# Locating a target ionisation energy within a set of films that contain aluminium

To find a crystal among 13 films that contain aluminium with an ionisation energy of 5.39 eV (within 0.10 eV), candidates were calculated one after another at the PBEsol level using SIESTA. The geometries were taken from earlier relaxations performed with PBE.

The band gap of each candidate is known from earlier calculations and is listed in the following table.

| candidate | crystal structure | film | band gap (eV) |
|---|---|---|---|
| Al2In3As4P(11-20) | R3m | 8.4 Å | 1.249 |
| AlGaO3(11-20) | R-3 | 9.9 Å | 2.096 |
| Al2GaIn2Sb5(100) | Imm2 | 9.1 Å | 0.906 |
| ScAlO3(11-20) | R3c | 10.2 Å | 3.809 |
| Al5As4P(11-20) | R3m | 4.0 Å | 2.016 |
| Al4GeO8(001) | C2/m | 22.9 Å | 1.781 |
| AlInCdO4(11-20) | R3m | 5.0 Å | 0.847 |
| Al4C3(10-11) | R-3m | 11.5 Å | 1.408 |
| Al2GaIn2P5(010) | Cm | 8.0 Å | 1.348 |
| AlCuS2(110) | I-42d | 7.5 Å | 1.823 |
| Al3B2As3P2(11-20) | R3m | 3.7 Å | 1.574 |
| Al2Ga2SiO8(001) | C2/m | 22.5 Å | 1.591 |
| YAl2InN4(11-20) | P3m1 | 8.5 Å | 1.375 |

Since earlier results for films that contain aluminium show that a larger band gap mostly goes with a higher ionisation energy, the candidates are chosen with this in mind.

Calculated first, Al5As4P(11-20) has an ionisation energy of 5.62 eV.

Being too high, this led us to a candidate with a smaller band gap, namely AlCuS2(110) (1.823 eV), for which the calculation gives 5.54 eV.

A linear estimate from the last two results places the target near a band gap of 1.461 eV. The closest remaining candidate is Al4C3(10-11), with 1.408 eV. It gives 4.23 eV.

On a linear estimate from the two most recent results, the target corresponds to a band gap near 1.775 eV. The closest remaining candidate is Al4GeO8(001), at 1.781 eV. Its result is 6.71 eV.

On a linear estimate, the target should be met at a band gap near 1.582 eV. Al3B2As3P2(11-20), with a band gap of 1.574 eV, is the nearest of the remaining crystals and gives 5.48 eV.

The target of 5.39 eV is met by Al3B2As3P2(11-20), with 5.48 eV, after five runs.